**Reaching a set density in Ge (diamond) by changing the biaxial strain in the (111) plane**

The question is at which biaxial strain in the (111) plane the density of Ge (diamond) reaches 4.95 g/cm³, within 0.02 g/cm³. We answer it with PBE calculations in GPAW 26.7.0. The settings we can actually compute are -2, -1, 0, +1 and +2 %, and no others.

We start at +2 % and get 4.88 g/cm³.

The value so far is too low. Since stretching a crystal usually lowers its density, the next setting to try is +1 %, and it gives 4.95 g/cm³.

That lands within the tolerance around the target 4.95 g/cm³, and we stop.